Target: a lattice parameter a of 3.757 Å (tolerance 0.009 Å) for BaPbNCl (Pmm2), adjusted through the pressure. Method: HSE06, the unnamed code. Within this data set, the setting takes the values 0, 1.5, 3, 4.5 and 6 GPa only.

A first run was made at 0 GPa. It gives 3.821 Å.

It is known that pressure usually shortens the lattice parameters. As the value so far is too high, the next run used 1.5 GPa and yielded 3.762 Å. The deviation from the target of 3.757 Å is within the tolerance, and the search ends after two runs.